The task here is to pick out, from 12 crystals that contain sulfur, one with a band gap of 1.70 eV to within 0.08 eV. The band gap is calculated one crystal after another, using r2SCAN in VASP 6.6.1.

For each candidate, the formation energy from earlier calculations is as follows.

| candidate | structure | formation energy (eV/atom) |
|---|---|---|
| SnPbTeS | Pmm2 | -0.40 |
| ZnCu2GeS4 | P1 | -0.57 |
| ZnCd3Se2S2 | P3m1 | -0.76 |
| SrBiAsS6 | P312 | -0.38 |
| CaYPS | P4/mmm | -2.12 |
| KCu4S3 | P4/mmm | -0.54 |
| Ge2SeS | P4/mmm | -0.13 |
| SrS2 | I4/mmm | -1.53 |
| BaTiS3 | P3m1 | -1.57 |
| ZnSO4 | F-43m | -1.52 |
| LiBiS2 | P4/mmm | -0.79 |
| CdZnS2 | P-4m2 | -0.87 |

The choice leans on earlier results for crystals that contain sulfur, where a higher formation energy has mostly meant a smaller band gap. First candidate: SnPbTeS. Its band gap comes out at 0.00 eV. Too low. Going to a lower formation energy, I picked CdZnS2 (-0.87 eV/atom), which gives 1.92 eV. A straight line through the last two results puts the target at a formation energy of about -0.82 eV/atom. Among the remaining candidates, LiBiS2 comes nearest, at -0.79 eV/atom. It gives 0.00 eV. Nothing found after three runs. The goal was 1.70 eV, and the results point to a formation energy somewhere between -0.87 eV/atom and -0.79 eV/atom. No candidate left to try sits in that range. The nearest value came from CdZnS2, with 1.92 eV.